### Finding a target band gap among crystals that contain gallium

Among 9 crystals that contain gallium, which one comes to a band gap of 0.806 eV, within 0.060 eV? To find out, r2SCAN+SOC calculations are run in the unnamed code, one crystal at a time. All structures used here come from an earlier relaxation with r2SCAN. For every candidate the mean atomic mass is known in advance. It is given in the table below.

| candidate | mean atomic mass (u) |
|---|---|
| Ga2PN (P3m1) | 46 |
| BaZn3Ga (I4mm) | 81 |
| Ga6Sb2AsP3 (P3m1) | 69 |
| Ga3In2As5 (I-4m2) | 81 |
| CaGaPt (Pnma) | 102 |
| Ga3In2P5 (I-4m2) | 59 |
| AlGa2N3 (C2/m) | 35 |
| Sc2GaIn2N5 (Cm) | 46 |
| Ga3In2Sb5 (I-4m2) | 105 |

To choose among the candidates, we use what earlier results show for crystals that contain gallium: a higher mean atomic mass mostly comes with a smaller band gap.

The first candidate is Ga3In2P5, with a band gap of 1.473 eV. Too high, so a higher mean atomic mass is wanted next. BaZn3Ga, with 81 u, gives 0.000 eV. The linear estimate from the last two results is a mean atomic mass of about 69 u. The closest remaining candidate is Ga6Sb2AsP3 (69 u). It gives 0.000 eV. The runs are finished, with no crystal reaching the target. The search rule and the results collected so far suggest a mean atomic mass between 59 u and 69 u. Among the candidates not yet tried, none falls between these two values. The best result came from Ga3In2P5, at 1.473 eV.